## Which shear strain between [001] and [010] gives Al4Ga4P7N (Cm) the wanted mean nearest-neighbour distance

This entry looks for the shear strain between [001] and [010] at which Al4Ga4P7N (Cm) has a mean nearest-neighbour distance of 2.3183 Å, within 0.0004 Å. The runs use GFN1-xTB in tblite. The choice of setting is limited to 0, +1.2, +2.4 and +3.6 %.

The first run, at +3.6 %, gives 2.3114 Å. The search began at the end of the range. That first value was too low. So the remaining settings all lie on one side. Next comes +2.4 %, which gives 2.3149 Å.

A straight line through the last two runs reaches the target at about +1.2 %. The nearest available setting is +1.2 %. It gives 2.3182 Å. The result meets the target within the tolerance. No further runs are needed.

The complete set of runs is tabulated here in sequence.

| strain (%) | mean nearest-neighbour distance (Å) |
|---|---|
| 3.6 | 2.3114 |
| 2.4 | 2.3149 |
| 1.2 | 2.3182 |